## Finding the strain along [100] under uniaxial stress that gives Sr2PbO4 (Pbam) a chosen volume per atom

For Sr2PbO4 (Pbam), which strain along [100] under uniaxial stress gives a volume per atom of 16.257 Å³, within 0.010 Å³? We answer this with calculations in UPET, using PET-OMat-S. The choice of settings is limited to -1.5, -0.75, 0, +0.75 and +1.5 %, and no further values can be calculated.

The first run, at 0 %, gives 16.230 Å³.

The value so far is too low. Since stretching a crystal usually gives it more volume, the next setting to try is +0.75 %, which gives 16.283 Å³.

No available setting meets the tolerance. The neighbouring settings 0 % and +0.75 % give results on either side of 16.257 Å³, and the closest is +0.75 %, at 16.283 Å³. Interpolating linearly between them, the target would be reached at roughly +0.38 %.